The target is a minimum direct gap of 4.492 eV for SiO2 (P3_221), with a tolerance of 0.009 eV. The setting varied is thickness of a film with (0001) faces. Each run is an r2SCAN calculation in GPAW. Before these calculations, each structure had been relaxed with PBEsol. The choice of setting is limited to 5.4, 7.3, 9.1 and 10.9 Å.

The first calculation is done at 5.4 Å. It gives 4.322 eV. The first run sat at the edge of the available settings. It came out too low. Settings on only one side are left to try. The run with 9.1 Å gives 4.466 eV. The last step went the right way but not far enough. The next run is at 10.9 Å, further on. It gives 4.498 eV. The search ends here, after three runs. The result is within the tolerance.